The c-axis Drude plasma energy of MoB2 (R-3m) as a function of biaxial strain in the (0001) plane

The target is a c-axis Drude plasma energy of 7.435 eV for MoB2 (R-3m), within 0.010 eV. We calculate with r2SCAN in the unnamed plane-wave code to locate the biaxial strain in the (0001) plane that gives it. Runs are available at 0, +0.5, +1 and +1.5 % and at no other setting.

Our first run uses 0 % and returns 7.537 eV.

With the first run at an end setting already too high, the search continues in the one direction left open. It tries +0.5 % and obtains 7.429 eV.

This is within the tolerance, so the search ends.

From an interpolation between the runs, we estimate that +0.472 % gives exactly 7.435 eV.